# A screen of crystals that contain aluminium for a given effective electron mass

The question here is which of the 12 crystals that contain aluminium comes to an effective electron mass of 0.338 mₑ, to within 0.010 mₑ. Calculations are done one candidate at a time, with r2SCAN in VASP. Values of minimum direct gap from earlier calculations are listed for every candidate below.

```
candidate,structure,minimum direct gap (eV)
ZnAlSbTe,R3m,1.6
AlGaCu2Te4,Pc,0.9
Li2AlGaSe4,I-4,3.2
AlGa2SbAs2,Pm,0.6
Al5B2N7,R3m,4.4
LaScAl2O6,Imm2,4.2
Al2Sn2O7,C2/m,2.4
AlHO2,Pa-3,6.5
BaAl2SnO6,R32,0.8
AlP,zinc blende,3.9
Al2GaB2As5,Imm2,0.7
Mg3Zn3Al4N8,C2,2.7
```

Among crystals that contain aluminium, a larger minimum direct gap has mostly gone with a larger effective electron mass in earlier results. The search used this as a guide. AlGaCu2Te4 is calculated first and gives 0.116 mₑ. To bring the value up, a candidate with a larger minimum direct gap is needed. ZnAlSbTe, whose minimum direct gap is 1.6 eV, gives 0.143 mₑ. The value is below the target, so Al2Sn2O7 is chosen for its larger minimum direct gap of 2.4 eV. Its result is 0.331 mₑ. This crystal meets the target within the tolerance, and the search finished after three runs.